# A search through sheets that contain chlorine for a given electron affinity

One of 8 sheets that contain chlorine is wanted with an electron affinity of 4.551 eV, within 0.090 eV. Candidates are calculated one at a time with LDA, using GPAW. These calculations started from structures already relaxed with r2SCAN+D3(BJ). Previous calculations supply the starting point here, namely the band gap of each candidate:

```
candidate	form	band gap (eV)
CdCl2	parallel, Cl over Cl	3.744
ScAlCl6	2 layers	3.647
MgCl2	2 layers	4.182
BeCl2	3 layers	6.054
AlCl3	4 layers	5.209
AlClO	single layer	5.836
Cd3Br4Cl2	2 layers	3.099
YCl3	single layer	4.747
```

In earlier calculations on sheets that contain chlorine, a larger band gap has mostly been accompanied by a smaller electron affinity, which gives the search a sensible direction. For AlClO, the first crystal tried, the result is 2.153 eV. Since the value is below the target, the search moves to a crystal with a smaller band gap, namely ScAlCl6 (3.647 eV), which gives 4.515 eV. This is within the tolerance of the target value, so this crystal is the answer.